This section determines, by PET-OMAD-S calculations in UPET 0.3.1, the biaxial strain in the (001) plane for which the strain normal to the plane of Nb6InPb (Pm-3) is 3.08 %, within 0.30 %. No settings other than -3, -1.5, +1.5 and +3 % are accessible to calculation.

At -1.5 %, the first run yields 1.59 %.

At this stage the result was too low. It is known that a crystal that is stretched in a plane usually gets thinner across it. Accordingly, the search moved to -3 %, where the calculated value was 3.25 %.

This satisfies the tolerance. In total the search comprised two runs.

Interpolation between the runs places exactly 3.08 % at about -2.85 %.